### Searching among films with (110) faces for a target ionisation energy

Out of 9 films with (110) faces, I looked for one with an ionisation energy of 4.33 eV, within 0.20 eV. Each candidate was calculated in turn using vdW-DF-cx in SIESTA. Before these calculations, the structures were relaxed using a different method, PBEsol. The band gap of each candidate is already known from earlier calculations and is listed in the table below.

```
candidate      crystal structure    film  band gap (eV)
ZrHfO4(110)               I4_1/a   7.1 Å           3.50
BPC2(110)                 P222_1   5.7 Å           0.21
HfSiO4(110)                F-43m   8.7 Å           0.83
SiGeO4(110)               C222_1  15.0 Å           4.26
BaLi4P2(110)            I4_1/amd   8.2 Å           0.23
Cs2SnCl6(110)              Fm-3m  14.6 Å           2.57
Y2Sc3N5(110)              I4/mmm   4.7 Å           0.40
SnPb4Se5(110)             I4/mmm  12.1 Å           0.79
Ge2N2O(110)               Cmc2_1  19.7 Å           2.06
```

For films with (110) faces, earlier results suggest that a larger band gap usually goes with a higher ionisation energy. This trend helped to decide which candidate to try next. For the first candidate, Y2Sc3N5(110), the ionisation energy is 2.82 eV. Since the result is too low, I moved to HfSiO4(110), whose band gap is larger at 0.83 eV, and this gives 5.67 eV. A linear estimate based on the last two results suggests a band gap of about 0.63 eV. Of the remaining crystals, SnPb4Se5(110) (0.79 eV) lies nearest to this, and its result is 4.25 eV. This is within the tolerance, so this crystal is the one that was being looked for.